At which thickness of a film with (100) faces does the surface energy of ZnSiN2 (Pna2_1) come to 2.091 J/m², give or take 0.002 J/m²? We answer this with PBEsol runs in VASP. The available settings are limited to 5.2, 7.9, 10.5 and 13.1 Å, and the answer must be sought among these.

We started at 5.2 Å and got 1.857 J/m². Since the first run already used an extreme setting and its value was too low, the search can only move one way. 10.5 Å is next and gives 2.090 J/m². That is within the tolerance, so the search stops here after two runs.